The task is to find, among 11 crystals that contain sulfur, one with a volume per atom within 0.40 Å³ of 20.76 Å³. Each candidate requires a separate PBE calculation in VASP. The following table gives the known mean atomic mass of all candidates.

<table>
<tr><th>candidate</th><th>structure</th><th>mean atomic mass (u)</th></tr>
<tr><td>Ge8Sn4Te8Se3S</td><td>P3m1</td><td>97.74</td></tr>
<tr><td>Sn2SeS</td><td>R-3m</td><td>87.11</td></tr>
<tr><td>Zn4TeSe2S</td><td>I-4</td><td>72.39</td></tr>
<tr><td>Ga2AgS4</td><td>I4/mmm</td><td>53.65</td></tr>
<tr><td>Pb5SeS4</td><td>C2/m</td><td>124.32</td></tr>
<tr><td>TaCu3Se3S</td><td>R3m</td><td>80.07</td></tr>
<tr><td>Hg4TeSe2S</td><td>P3m1</td><td>140.00</td></tr>
<tr><td>Zn6SeS5</td><td>P3m1</td><td>52.63</td></tr>
<tr><td>Zn3S4</td><td>Fd-3m</td><td>46.34</td></tr>
<tr><td>ZrTi2PbS6</td><td>P4/mmm</td><td>58.65</td></tr>
<tr><td>Cu4SeS</td><td>Amm2</td><td>60.87</td></tr>
</table>

Among crystals that contain sulfur, a higher mean atomic mass has in earlier results mostly gone with a larger volume per atom. The choice of candidates follows this rule. The first run, on Pb5SeS4, yields 27.68 Å³. The result exceeds the target. The next candidate has a lower mean atomic mass: Zn4TeSe2S (72.39 u), giving 24.08 Å³. Since the value lies above the target, Zn3S4 is chosen for its lower mean atomic mass of 46.34 u. It yields 18.98 Å³. From a straight line through the two latest results, the mean atomic mass sought is about 55.43 u, so Ga2AgS4, whose mean atomic mass of 53.65 u is nearest among those remaining, is calculated next. It gives 22.46 Å³. A linear estimate gives about 50.08 u for the mean atomic mass required. Among the candidates not yet calculated, Zn6SeS5 is closest at 52.63 u. Its result is 20.74 Å³. With this result the crystal matches the target of 20.76 Å³ within the tolerance, and the search stops.